The question here is which of 10 crystals of 5 elements has a mean nearest-neighbour distance of 2.426 Å, within 0.008 Å. The mean nearest-neighbour distance is calculated with GFN1-xTB in tblite 0.8.0, one candidate at a time.

The table below gives the known mean atomic mass of each candidate.

```
candidate      structure  mean atomic mass (u)
Al2Ga2InAs4P          Cm                    64
Al4GaInB2P8           Pm                    35
Al2Ga2SbAs2P        Amm2                    62
AlGa4SbAs2P2          Cm                    64
AlGaB10As2N10         P1                    21
Ga5InSbAs2P3          Pm                    69
AlGa2In2As2P3         Cm                    64
Al6GaInAs2P6          Cm                    43
Al2Ga2SbAs2P          Cm                    62
Al2Ga2SbAsP2          Pm                    57
```

The choice was guided by earlier results for crystals of 5 elements, where those with a higher mean atomic mass mostly had a larger mean nearest-neighbour distance. The first candidate was AlGa4SbAs2P2, with a mean nearest-neighbour distance of 2.444 Å. The result lies above the target. The next candidate was Al2Ga2SbAs2P (Amm2), with a lower mean atomic mass of 62 u, and it gave 2.425 Å. That matches the target of 2.426 Å within the tolerance, so this is the crystal I was looking for. It took two runs to find it.